Which of the crystals of space group Cc has the minimum direct gap we want

Among 14 crystals of space group Cc, I searched for one with a minimum direct gap of 0.86 eV, within 0.09 eV. The calculations used PBEsol in VASP, one candidate per run. Earlier calculations give the mean nearest-neighbour distance of each candidate. Here they are:

\begin{tabular}{lr}
\hline
candidate & mean nearest-neighbour distance (Å) \\
\hline
Al2S3 & 2.2260 \\
GaSbSe3 & 2.4633 \\
AlB2N3 & 1.5166 \\
AlIn2N3 & 1.9806 \\
SrLa2P2Cl2 & 2.8713 \\
InAuS3 & 2.3851 \\
Al2AsP & 2.3915 \\
Cu2SiSe3 & 2.3221 \\
SnO2 & 1.9468 \\
NbVO5 & 1.7754 \\
HfSi2N4 & 1.7612 \\
TiSiN2O & 1.7109 \\
AsNO & 1.7585 \\
ScInO3 & 2.0922 \\
\hline
\end{tabular}

For crystals of space group Cc, earlier results link the two properties in opposite directions. Those with a larger mean nearest-neighbour distance mostly have a smaller minimum direct gap. I picked candidates on that basis.

The search began with Al2AsP. That gives 1.32 eV. That is too high. So the next candidate has a larger mean nearest-neighbour distance: GaSbSe3, at 2.4633 Å. It gives 0.85 eV. That matches the target of 0.86 eV. The search ends with this crystal, after two runs.